Among 8 crystals that contain palladium, one with a density of states near the Fermi level of 0.64 states/eV per atom, within 0.01 states/eV per atom, is sought. Calculations with AM05 in Elk 10.4.9 are run one candidate at a time. All structures come from an earlier relaxation with PBE. The following table lists the candidates with their mean atomic mass, known beforehand.

```
candidate              mean atomic mass (u)
AuPdSn2 (P-3m1)                       135.2
Y4AlPd4Bi (P4/m)                      101.7
Y4InPd4Bi (P4/m)                      110.5
AlInPd (half-Heusler)                  82.7
CaPd2 (cubic Laves)                    84.3
Y4Pd4SiBi (P4/m)                      101.8
NiPdPt2Si4 (Pm)                        83.5
NiPdSi (P-62m)                         64.4
```

We choose candidates using a trend in earlier results for crystals that contain palladium. In these, the density of states near the Fermi level is mostly higher when the mean atomic mass is higher. For CaPd2, the first candidate, the calculated density of states near the Fermi level is 0.58 states/eV per atom. The result is below the target. The next choice is Y4AlPd4Bi, with a higher mean atomic mass of 101.7 u. It gives 0.57 states/eV per atom. The result for Y4AlPd4Bi moved away from the target, against the rule of thumb. So the mean atomic mass is not all that counts. The search goes on. Since the value is too low, we move to a higher mean atomic mass. The candidate is Y4InPd4Bi (110.5 u), which gives 0.65 states/eV per atom. This is the crystal we were looking for. No more candidates are needed.